Here the target is a density of states near the Fermi level of 0.26 states/eV per atom for Zr4TiC5 (C2/m), within 0.03 states/eV per atom, and the quantity we vary is the thickness of a film with (100) faces. Calculations are done with r2SCAN in VASP. Each crystal structure was first relaxed with PBE, and the calculations started from these geometries. Keep in mind that calculations are available only at 4.7, 9.5, 14.2 and 19 Å, so the answer has to be one of these settings.

A first run at 4.7 Å gives 0.92 states/eV per atom. Result of the first run, at an extreme setting: too high. Settings on one side are therefore excluded, and 14.2 Å is run next. It gives 0.34 states/eV per atom.

Continuing in the same direction to 19 Å, we find 0.27 states/eV per atom. That is within the tolerance, which ends the search after three runs.